# Locating the biaxial strain in the (11-20) plane at which PbSb2O6 (P-31m) reached the desired density

For PbSb2O6 (P-31m), the aim was to find the biaxial strain in the (11-20) plane at which the density came to 6.591 g/cm³, to within 0.008 g/cm³. This was done by calculations with PBE, using GPAW. No settings other than 0, +0.5, +1 and +1.5 % could be used for the runs.

A first run was made at +0.5 %. It gave 6.613 g/cm³.

Because stretching a crystal usually lowers its density, and the value up to this point was too high, +1 % was taken as the next setting. It yielded 6.572 g/cm³.

The results for +0.5 % and +1 %, two neighbouring settings, bracketed the target of 6.591 g/cm³ without either lying within the tolerance, so no setting was found. The closest result, 6.572 g/cm³, came from +1 %. A linear estimate put the crossing at about +0.77 %.